Problem: find a crystal among 12 point defects in crystals that contain indium with a maximum gap near the Fermi level of 1.249 eV, within 0.040 eV. Method: calculate the maximum gap near the Fermi level with r2SCAN in the unnamed code, candidate by candidate. The distance to the site's neighbours of the candidates, from earlier calculations, is as follows.

| candidate | crystal structure | defect | mean distance to neighbours (Å) |
|---|---|---|---|
| AlGaInAs3 | Cm | Mg-doped, cell of 36 atoms | 2.57 |
| In2O3 | Pbcn | Cl-doped, cell of 40 atoms | 2.52 |
| AlGa2InSb4 | Pmm2 | 12.5% Ge | 2.56 |
| InCdSbTe | R3m | Bi-doped, cell of 28 atoms | 2.88 |
| Ba2In2O5 | Ima2 | Ge-doped, cell of 36 atoms | 1.98 |
| GaInP2 | P-4m2 | Si-doped, cell of 32 atoms | 2.29 |
| InAg2BSe4 | I-4 | Tl-doped, cell of 32 atoms | 2.69 |
| Al5In2As4P3 | R3m | Sn-doped, cell of 42 atoms | 2.64 |
| Y3InN4 | I4/mmm | Ga-doped, cell of 32 atoms | 2.44 |
| Ga5InN6 | P3m1 | Si-doped, cell of 36 atoms | 1.79 |
| Y3In2N5 | R-3m | Cd-doped, cell of 30 atoms | 2.46 |
| AlGaIn2Sb3As | Cm | Hg-doped, cell of 32 atoms | 2.74 |

The choice is guided by earlier results for point defects in crystals that contain indium, in which a larger distance to the site's neighbours mostly comes with a smaller maximum gap near the Fermi level.

The search starts with Hg-doped AlGaIn2Sb3As, which gives 0.232 eV. Too low. A smaller distance to the site's neighbours should help, so the next candidate is Ge-doped Ba2In2O5, with a distance to the site's neighbours of 1.98 Å. It gives 1.315 eV. To bring the value down, we pick a crystal whose distance to the site's neighbours is larger: Si-doped GaInP2, at 2.29 Å. The result is 1.407 eV. This runs against the rule of thumb: Si-doped GaInP2 takes us further from the target. Other factors besides the distance to the site's neighbours play a part, so the search goes on. To bring the value down, we pick a crystal whose distance to the site's neighbours is larger: Cd-doped Y3In2N5, at 2.46 Å. The result is 1.961 eV. Contrary to expectation, the result for Cd-doped Y3In2N5 lies further from the target. The distance to the site's neighbours is only a rough guide, and we continue. To bring the value down, we pick a crystal whose distance to the site's neighbours is larger: Sn-doped Al5In2As4P3, at 2.64 Å. The result is 1.218 eV. This is the crystal we were looking for, so the search ends here.